This section describes a search among 11 crystals of space group R32 that contain oxygen for a minimum direct gap of 3.000 eV, allowing 0.040 eV. Candidates are calculated one at a time with PBE in VASP. The geometries entering these calculations come from an earlier relaxation with PBEsol.

As a guide, the following table lists the known mean atomic mass of each candidate.

| candidate | mean atomic mass (u) |
|---|---|
| LaScIn2O6 | 51.0 |
| CaHfAl2O6 | 36.9 |
| BaZrAl2O6 | 37.9 |
| HfAl2PbO6 | 53.6 |
| LaIn2BiO6 | 67.4 |
| ScInO3 | 41.6 |
| ScBiO3 | 60.4 |
| NaLiTa2O6 | 48.8 |
| SrY2TiO6 | 40.9 |
| LaIn2SbO6 | 58.6 |
| LaLuIn2O6 | 64.0 |

The search is guided by a trend seen in earlier results for crystals of space group R32 that contain oxygen, namely that those with a higher mean atomic mass mostly have a smaller minimum direct gap. We begin with ScBiO3, whose minimum direct gap comes out at 2.319 eV. We are below the target, so a crystal with a lower mean atomic mass comes next. For NaLiTa2O6, with 48.8 u, the value is 3.115 eV. From a straight line through the two latest results, the target should be near a mean atomic mass of 50.5 u. The nearest candidate left is LaScIn2O6, at 51.0 u, with a result of 3.027 eV. This is close enough to the target of 3.000 eV, so this is the crystal we set out to find.